Calculations with PBEsol in Quantum ESPRESSO are used to determine the strain along [1-100] under uniaxial stress at which the density of Ga2InSbAs2 (P3m1) equals 5.49 g/cm³, within 0.01 g/cm³. Only a limited set of settings is available for the calculations, namely -2.4, -1.2, 0, +1.2 and +2.4 %.

First, the calculation is carried out at +2.4 %. The result is 5.43 g/cm³.

It is known that stretching a crystal usually lowers its density. With the current value too low, the setting is therefore moved to +1.2 %, and 5.46 g/cm³ is obtained.

Drawing a straight line through the two most recent results places the target at about 0.0 %. The calculation is carried out at 0 %, the setting closest to this, giving 5.49 g/cm³.

The required value, 5.49 g/cm³, is reproduced within the tolerance, and the search is concluded.